## Solution: the pressure needed for a given density of H4CN2O (Pnma)

At which pressure does the density of H4CN2O (Pnma) reach 1.840 g/cm³, within 0.020 g/cm³? Calculations with HSE06+D3 in VASP answer this. Calculations can only be carried out at the following settings: 0, 2, 4 and 6 GPa.

The search begins with a run at 0 GPa, which gives 1.524 g/cm³. The value so far is too low. Since pressure raises the density, the next setting to try is 4 GPa, which gives 1.808 g/cm³. The last step went the right way but not far enough, so the next run is at 6 GPa, further on. It gives 1.895 g/cm³. The closest result is the one for 4 GPa, at 1.808 g/cm³, but it is still outside the tolerance. The target of 1.840 g/cm³ lies between the results for the neighbouring settings 4 GPa and 6 GPa, and a straight line between those two results reaches it at about 4.7 GPa.